The aim was to find the biaxial strain in the (0001) plane for which the volume per atom of Bi3SbTe6 (R3m) equals 32.1 Å³ to within 0.1 Å³. To this end, LDA calculations were run with CP2K. The accessible settings are restricted to -3, -2, -1 and 0 %, and no runs are possible at any other value.

Initially, 0 % was used, and 32.7 Å³ was obtained.
A value that is too high has been obtained up to this point. Since stretching a crystal usually gives it more volume, the setting -2 % is selected next, and the result is 32.1 Å³.
This lies within the tolerance, and the search is ended.